The question here is which strain along [001] under uniaxial stress brings the volume per atom of Hg2TeSe (P-4m2) to 31.950 Å³ within 0.010 Å³. It is answered with AM05 calculations in VASP. The choice is limited to -4.5, -3, -1.5 and 0 %, because runs were possible only at these settings.

The first run, at 0 %, gives 32.129 Å³. Up to this point the value was too high. It is known that stretching a crystal usually gives it more volume, so the search moved to -1.5 % and obtained 32.048 Å³. A straight line through the last two runs reaches the target at about -3.3 %. The nearest available setting is -3 %, which gives 31.948 Å³. This is within the tolerance, so the search ended after three runs.